We look for the strain along [100] under uniaxial stress that brings the transverse strain of Hf3Nb3C2N4 (C2/m) to -0.23 %, to within 0.03 %, calculating with PBEsol in VASP. Only the settings -1, -0.5, +0.5 and +1 % were available for the calculations.

We start at +0.5 %, which gives -0.14 %. The value so far is too high. Since a crystal that is stretched in one direction usually shrinks across it, the next setting should lie on the side that corrects this, so we try +1 %, which gives -0.28 %. The settings +0.5 % and +1 % are neighbours, and the target of -0.23 % lies between their results, yet neither result falls within the tolerance. The closer of the two is +1 %, with -0.28 %. A straight line between the two results reaches -0.23 % at about +0.82 %.